Target: a strain normal to the plane of -3.01 % (tolerance 0.30 %) for Sn4Te2SeS (P2/m), adjusted through the biaxial strain in the (001) plane. Method: PBE, GPAW. The computed settings are restricted to -3, -1.5, +1.5 and +3 %.

The first run, at +1.5 %, gives -1.53 %. Because a crystal that is stretched in a plane usually gets thinner across it and the present value is too high, setting +3 % was taken next. It gave -3.02 %. The result agrees with the target of -3.01 % within the tolerance, so no further runs were made. Exactly -3.01 % is expected at about +2.99 %, as interpolated between the runs.